We look for the pressure at which La2TiGaO6 (P4/mmm) has a change in volume per atom of −7.19 %. A result within 0.30 % of this counts as a match. All runs use PBEsol in the unnamed code. Before we look for an answer, keep in mind that calculations can only be run at a fixed set of settings, namely 5, 10, 15 and 20 GPa.

Our first calculation is at 20 GPa, and the result is −8.15 %.

With 15 GPa, the next run gives −6.43 %. We chose this setting because the first run, made at one end of the range, gave a value that was too low, which leaves only the settings on one side.

The search ends without a matching setting. The target of −7.19 % lies between the results for 15 GPa and 20 GPa, which are neighbouring settings, but neither result is within the tolerance. The closer of the two is 15 GPa, with −6.43 %. A straight line between the two results would reach the target at about 17.2 GPa.